PBEsol calculations in the unnamed plane-wave code are used to find the strain along [110] under uniaxial stress that gives Mn3Ga (Fm-3m) a maximum atomic spin moment of 2.544 μB. A result within 0.005 μB counts as a match. No setting other than 0, +1.5, +3 and +4.5 % is open for a run.

Starting at 0 % gives a value of 2.479 μB. The first run sat at the edge of the available settings. It came out too low. Settings on only one side are left to try. The run with +1.5 % gives 2.508 μB. A straight line through the last two runs reaches the target at about +3.4 %. The nearest available setting is +3 %. It gives 2.546 μB. The result meets the target within the tolerance. No further runs are needed.